# MnIr (P4/mmm): the biaxial strain in the (001) plane needed for a target volume per atom

The aim is the biaxial strain in the (001) plane at which the volume per atom of MnIr (P4/mmm) comes to 13.3 Å³, within 0.1 Å³. The runs use SevenNet-l3i5 in SevenNet. Only the settings -2.4, -1.2, 0, +1.2 and +2.4 % can be computed.

Starting at 0 %, the value is 13.0 Å³.

The current value is too low, and stretching a crystal usually gives it more volume. This points to +1.2 % as the next setting. It gives 13.1 Å³.

Drawing a straight line through the last two points puts the target near +3.6 %. At +2.4 %, the nearest available setting, the value is 13.3 Å³.

That result meets the target of 13.3 Å³ within the tolerance. The search stops after three runs.

The runs, in the order performed, are as follows.

```
strain (%)	volume per atom (Å³)
0	13.0
1.2	13.1
2.4	13.3
```